Which of 15 crystals of space group I-4m2 has an elastic constant C33 of 175 GPa, within 5 GPa? This is answered by calculating the elastic constant C33 of one candidate at a time, with PET-OMAD-S in UPET. Earlier calculations give the mean nearest-neighbour distance for every candidate, as shown in the following table.

```
candidate	mean nearest-neighbour distance (Å)
AlGa2AsP2	2.38
Zn4CdS5	2.34
Ga2InSb3	2.68
AlIn2P3	2.46
Zn3Te2S	2.50
Al3Ga2In2Sb7	2.68
Ga2BP3	2.19
Ga2InAsP2	2.42
ScAl2Ga4AsN8	1.94
Si2GeSn3	2.56
Au4NCl	2.19
Al3PN2	2.00
Al2InP2N	2.20
Mg5TeSe4	2.60
Al2InAs2P	2.46
```

Within crystals of space group I-4m2, previous results show an opposite trend between the two properties: as the mean nearest-neighbour distance increases, the elastic constant C33 mostly decreases. The next candidate is chosen with this in mind.

For the first candidate, ScAl2Ga4AsN8, the calculation gives 219 GPa. The last result is too high, so a crystal with a larger mean nearest-neighbour distance is next: Ga2BP3, whose mean nearest-neighbour distance is 2.19 Å. It gives 177 GPa. This crystal meets the target of 175 GPa, which ends the search.